# Finding the pressure that gives Si3Ge5 (P3m1) a chosen lattice parameter a

Our target is a lattice parameter a of 3.9166 Å for Si3Ge5 (P3m1), with a tolerance of 0.0010 Å. The setting we vary is the pressure, and each run uses Tersoff in LAMMPS. In this workflow the setting can take the values 0, 0.5, 1, 1.5 and 2 GPa and nothing in between.

At 0 GPa, the first calculation gives 3.9389 Å. So far the result is too high, and pressure usually shortens the lattice parameters. The search therefore moves to 0.5 GPa, on the side that corrects this, and obtains 3.9311 Å. A linear estimate based on the last two runs points to about 1.43 GPa. At 1.5 GPa, the closest setting available, we obtain 3.9162 Å. That is close enough to 3.9166 Å to fall within the tolerance, and the search stops after three runs.